The goal is a Fermi velocity of 5.318 ×10⁵ m/s for LaH2 (fluorite), within 0.007 ×10⁵ m/s. We look for the biaxial strain in the (001) plane that gives it. The runs use r2SCAN in the unnamed code. The catch is that runs exist for 0, +1, +2 and +3 % and for nothing in between.

We start at 0 %. The result is 5.336 ×10⁵ m/s. With the extreme setting yielding an excessive value in the first run, the remaining candidates all lie on a single side. The subsequent calculation at +2 % returns 5.256 ×10⁵ m/s. The target lies between the results at 0 % and +2 %. So we try +1 %, which is in between. It gives 5.302 ×10⁵ m/s. The target 5.318 ×10⁵ m/s lies between the results for 0 % and +1 %. These two are neighbours among the settings. Neither result is within the tolerance. The closest is +1 %, with 5.302 ×10⁵ m/s. A straight line between the two results reaches the target at about +0.5 %.